Which of 15 crystals that contain indium has a band gap of 0.66 eV, within 0.10 eV? We calculate the band gap for one candidate at a time, with PBEsol in the unnamed plane-wave code.

We already know the mean nearest-neighbour distance of every candidate from earlier calculations. Here they are.

| candidate | mean nearest-neighbour distance (Å) |
|---|---|
| Y2GaInN4 (R-3m) | 2.313 |
| AlInP2 (Pmn2_1) | 2.403 |
| InCu (R-3m) | 2.752 |
| ScInSe2 (R3m) | 2.812 |
| Al11InO17 (P6_3/mmc) | 1.835 |
| In2S3 (Imm2) | 2.438 |
| Sr3TaIn3Si2O14 (P321) | 1.906 |
| In4Cu7Au (P2/m) | 2.629 |
| GaInAg2 (P4/mmm) | 2.946 |
| AlGaInB5N8 (Pm) | 1.626 |
| AlInBP3 (Cm) | 2.143 |
| ScIn2Cu3O6 (C2/m) | 1.902 |
| AlGaIn2Sb2As2 (Fmm2) | 2.578 |
| In4Cu4Te3SeS4 (P1) | 2.389 |
| YSc2In2N5 (R3m) | 2.287 |

We draw on earlier results for crystals that contain indium. In these, a larger mean nearest-neighbour distance mostly means a smaller band gap. That steers the choice. Candidate one is In4Cu7Au. The calculation gives 0.00 eV. This is too low. So we pick a crystal with a smaller mean nearest-neighbour distance: In2S3, with 2.438 Å. It gives 0.71 eV. This crystal fits the target of 0.66 eV. We end the search here.